**Finding a crystal with the wanted work function among films that contain arsenic**

Which of 10 films that contain arsenic has a work function of 3.63 eV, within 0.05 eV? We calculate the work function one candidate at a time with PBEsol in the unnamed plane-wave code.

We already have the mean nearest-neighbour distance for all candidates from earlier calculations. Here they are:

\begin{tabular}{lrrr}
\hline
candidate & crystal structure & film & mean nearest-neighbour distance (Å) \\
\hline
Y4ScAs5(001) & I4/m & 8.5 Å & 2.7766 \\
TaGeAs(0001) & – & 9 Å, As at the surface & 2.6337 \\
BaPdAs(11-20) & – & 9 Å, Pd at the surface & 2.7107 \\
LaAs(001) & rock salt & 6.1 Å & 2.9453 \\
VCr2As2I2(001) & C2/m & 6.1 Å & 2.5666 \\
Zr2AsN(110) & P4/mmm & 10.1 Å & 2.2925 \\
Nb4As3P(010) & Cm & 8.5 Å & 2.5071 \\
NiAsO4(110) & I4\_1md & 13.2 Å & 1.8190 \\
Hf4BiAsP2(11-20) & P-6m2 & 5.6 Å & 2.5277 \\
Ge2As3P5(11-20) & – & 9 Å, Ge at the surface & 2.3881 \\
\hline
\end{tabular}

For films that contain arsenic, earlier calculations suggest that the mean nearest-neighbour distance and the work function tend to move in opposite directions: a larger mean nearest-neighbour distance mostly means a smaller work function. That guides which candidate to try. Our first calculation is for Nb4As3P(010) and gives 4.48 eV. The result is too high, so the next mean nearest-neighbour distance should be larger. Y4ScAs5(001) has 2.7766 Å. It gives 3.89 eV. The linear estimate from the last two results is a mean nearest-neighbour distance of about 2.8954 Å. We take LaAs(001), at 2.9453 Å the nearest one left, and get 3.64 eV. That fits the target of 3.63 eV, so this crystal is the answer.